Using PBEsol in the unnamed code, we go through 11 crystals of space group P6/mmm one by one, looking for a density of 6.85 g/cm³ within 0.30 g/cm³.

The mean atomic mass of each candidate is known beforehand and is shown below.

| candidate | mean atomic mass (u) |
|---|---|
| Bi | 209.0 |
| AgB2 | 43.2 |
| TiBe12 | 12.0 |
| ZrB2 | 37.6 |
| Ni | 58.7 |
| TiB2 | 23.2 |
| HfB2 | 66.7 |
| Au | 197.0 |
| La | 138.9 |
| YCo5 | 63.9 |
| MgMn6Sn6 | 82.0 |

For crystals of space group P6/mmm, earlier calculations suggest that the mean atomic mass and the density tend to rise together: a higher mean atomic mass mostly means a higher density. That guides which candidate to try. To start, we calculate YCo5 and get 8.06 g/cm³. The value lies above the target, and AgB2, whose mean atomic mass of 43.2 u is lower, is tried next. The result is 6.96 g/cm³. This crystal meets the requirement, which finishes the search after two runs.